Target for this search: an ionisation energy of 6.38 eV, within 0.05 eV, among 15 films with (11-20) faces. Candidates are calculated in turn with PBE in GPAW 26.7.0. As input, the calculations used structures previously relaxed with LDA. From earlier calculations, band gap is already known for each candidate:

| candidate | crystal structure | film | band gap (eV) |
|---|---|---|---|
| Ga3AsP2(11-20) | P3m1 | 5.8 Å | 0.27 |
| Ga4BiSbP2(11-20) | – | 8 Å, Bi at the surface | 0.83 |
| Ga2SbP(11-20) | – | 8 Å, Sb at the surface | 0.88 |
| Al2Ga2In2As5N(11-20) | – | 8 Å, N at the surface | 1.02 |
| GaSb(11-20) | wurtzite | 12.8 Å | 0.73 |
| Ga2BiAs(11-20) | R3m | 10.5 Å | 0.33 |
| InCuPI(11-20) | R3m | 18.6 Å | 0.89 |
| MgCdTe2(11-20) | P3m1 | 9.1 Å | 2.19 |
| LiBSe2(11-20) | P3m1 | 3.5 Å | 2.27 |
| Al2Ga2In2SbAs5(11-20) | – | 8 Å, Sb at the surface | 1.02 |
| AlInAsP(11-20) | R3m | 6.1 Å | 0.45 |
| AlGa2Sb3(11-20) | P3m1 | 4.3 Å | 1.15 |
| LiZnSb(11-20) | P6_3mc | 8.7 Å | 0.68 |
| AlGaInAs3(11-20) | – | 8 Å, As at the surface | 1.11 |
| BN(11-20) | wurtzite | 5.1 Å | 3.94 |

In earlier results for films with (11-20) faces, band gap and ionisation energy mostly rise together: a larger band gap goes with a higher ionisation energy. This guides the choice.

Starting with LiBSe2(11-20), the calculation gives 5.60 eV. Since the result is too low, BN(11-20) is chosen next for its larger band gap of 3.94 eV, and it gives 6.38 eV. That matches 6.38 eV closely enough, so the search stops after two runs.